## Screening crystals of four elements for a target Young's modulus

Which of 13 crystals of four elements has a Young's modulus within 7.00 GPa of 182.43 GPa? Candidates are calculated one by one with MACE-MPA-0+D3(BJ) in MACE.

Earlier calculations give the mean nearest-neighbour distance for every candidate, as shown in the following table.

| candidate | mean nearest-neighbour distance (Å) |
|---|---|
| RbKSn2O3 (R-3m) | 2.355 |
| AlInCu2O4 (Pnnm) | 1.899 |
| Al2GaInSb4 (P-42m) | 2.681 |
| Al4GaInN6 (P3m1) | 1.912 |
| Hf2AsBrO2 (P2_1) | 2.272 |
| Al4GaIn5P10 (Pm) | 2.415 |
| Si3Ge2SnN8 (Pm) | 1.776 |
| Bi4Se3SCl4 (Pm) | 2.816 |
| CsRb3As4O8 (Pm) | 2.056 |
| HfZnAl2O6 (P-3m1) | 1.896 |
| AlGaIn8Sb10 (Cm) | 2.754 |
| TiSnPb2O6 (Fm-3m) | 2.148 |
| VCu3SeS3 (R3m) | 2.257 |

The candidates are crystals of four elements. For such crystals of four elements, earlier results link a larger mean nearest-neighbour distance with a lower Young's modulus in most cases. The choice relies on this link.

For the first candidate, TiSnPb2O6, the Young's modulus comes out as 95.42 GPa.

To bring the value up, Si3Ge2SnN8 is calculated next, with a smaller mean nearest-neighbour distance of 1.776 Å. It yields 195.85 GPa.

Joining the two most recent results by a straight line indicates a mean nearest-neighbour distance of about 1.826 Å. Among those left, HfZnAl2O6 (1.896 Å) lies nearest and gives 179.96 GPa.

This crystal meets the target, which ends the search.